We search for the pressure that brings the lattice parameter c of MgZnTe2 (R3m) to 21.620 Å within 0.010 Å, using PBEsol in VASP 6.6.1. Runs are available at 0, 0.5, 1 and 1.5 GPa and at no other setting.

The first run, at 1 GPa, gives 21.693 Å.

The value so far is too high. Since pressure usually shortens the lattice parameters, the search moves to 1.5 GPa, which gives 21.624 Å. The value is close enough to the target, so the search concludes after two runs.